Among 10 films with (110) faces, the search is for a crystal with an ionisation energy of 5.66 eV, within 0.20 eV, and the candidates are taken one by one and calculated with r2SCAN+D3(BJ) using the unnamed plane-wave code.

For each of the candidates, the band gap is known from previous calculations, as summarised in the table that follows.

| candidate | crystal structure | film | band gap (eV) |
|---|---|---|---|
| GaAlP2(110) | I-42d | 9.6 Å | 1.3 |
| Mg2V2O7(110) | C2/m | 5.0 Å | 3.2 |
| ZnCN2(110) | I-42d | 12.4 Å | 3.5 |
| ThGeO4(110) | I4_1/amd | 12.8 Å | 4.2 |
| ScGa2N3(110) | – | 10 Å, Sc at the surface | 1.5 |
| CdF2(110) | fluorite | 9.5 Å | 3.6 |
| InCuSe2(110) | I-42d | 10.2 Å | 0.8 |
| MgHgTe2(110) | I-42d | 9.1 Å | 1.9 |
| Ga2InN3(110) | – | 10 Å, In at the surface | 0.4 |
| SrCaSbI(110) | P4/mmm | 13.2 Å | 0.7 |

For films with (110) faces, earlier results indicate that a larger band gap mostly comes with a higher ionisation energy. This relation is used to direct the search. For the first candidate, SrCaSbI(110), the result is 3.66 eV. Since this is too low, a crystal with a larger band gap is taken next: MgHgTe2(110), with a band gap of 1.9 eV, which gives 5.61 eV. It follows that this is the crystal being looked for, found after two runs.